Which of 10 crystals of space group P6_3/mmc that contain oxygen had a density of 2.36 g/cm³, within 0.20 g/cm³? To find out, we calculated the density of one candidate at a time, using SCAN in VASP.

The mean atomic mass of each candidate was known beforehand and is listed below.

```
candidate  mean atomic mass (u)
RbO                          51
InCuO2                       53
NaInO2                       42
CsO                          74
YAuO2                        79
NaLiO                        15
LiO                          11
MgO                          20
KO                           28
InHgO2                       87
```

From earlier results we knew that, for crystals of space group P6_3/mmc that contain oxygen, the density mostly rose with the mean atomic mass. So when we needed a higher density, we looked at candidates with a higher mean atomic mass. We started with InCuO2. Its density was 6.39 g/cm³. Too high. We moved to a crystal with a lower mean atomic mass and chose LiO, at 11 u. Its result was 2.42 g/cm³. Since this matched the target of 2.36 g/cm³ closely enough, we had found the crystal we wanted.